For ZrHf3O8 (P-42m) we ask which biaxial strain in the (001) plane gives a minimum direct gap of 4.756 eV within 0.020 eV. The answer comes from a series of r2SCAN calculations carried out in VASP 6.6.1. Before these calculations, the structures had been relaxed with PBE, which is not the method used for the values here. We can only run the calculation at the following settings: 0, +0.8, +1.6 and +2.4 %.

The first run, at +0.8 %, gives 4.921 eV. Since the result is too high and one run gives no direction, we add a run at 0 %. It gives 5.024 eV.

Drawing a straight line through the last two points, we expect the target at about +2.08 %. At +2.4 %, the nearest setting we can use, the result is 4.570 eV. From the last two runs, a straight line suggests +1.42 %. We take the nearest available setting, +1.6 %, and obtain 4.743 eV. Since this lies within the tolerance, we stop here.